Search over thickness of a film with (110) faces for a target electron affinity of SrCaPCl (P4/mmm)

Calculations with r2SCAN, performed in VASP, were used to establish at which thickness of a film with (110) faces the electron affinity of SrCaPCl (P4/mmm) came to 2.45 eV within a tolerance of 0.01 eV. The calculations were restricted to 6.1, 9.1, 12.1 and 15.2 Å, and no other settings were available.

The initial setting was 9.1 Å, for which 2.34 eV was obtained. Being too low, the result called for a second run, since one run alone did not indicate the direction. At 12.1 Å, the value was 2.45 eV. This value satisfied the tolerance set for the target, and the search finished after two runs in total.